Searching crystals of space group Pnma for a given maximum zone-centre phonon frequency without LO shift

Out of 11 crystals of space group Pnma, we want the one with a maximum zone-centre phonon frequency without LO shift of 325 cm⁻¹, within 20 cm⁻¹. Candidates are calculated in turn with PET-OMat-S+D3(BJ), using UPET. Here is the volume per atom of each candidate, as found in earlier calculations.

```
candidate  volume per atom (Å³)
BaCl2                     29.45
Na3LiGe4                  22.42
BaBr2                     34.06
CaMgSi                    21.84
GaSbSe3                   26.70
ScSbSe3                   23.28
HfPtSi                    15.71
BaI2                      41.65
SbSBr                     26.12
HgO                       16.93
Li3NbO4                   11.46
```

Earlier results for crystals of space group Pnma show that those with a larger volume per atom mostly have a lower maximum zone-centre phonon frequency without LO shift. We use this to choose the next candidate. Starting with BaCl2, we get 204 cm⁻¹. The result falls short, so we pick ScSbSe3, whose volume per atom is smaller at 23.28 Å³. We get 254 cm⁻¹. A linear estimate through the last two points suggests a volume per atom near 14.52 Å³. HfPtSi, with 15.71 Å³, is the nearest candidate left, and it gives 401 cm⁻¹. The linear estimate from the last two results is a volume per atom of about 19.62 Å³. Of those left, CaMgSi is nearest at 21.84 Å³: 308 cm⁻¹. That matches the target 325 cm⁻¹ within the tolerance, so this is the crystal we wanted.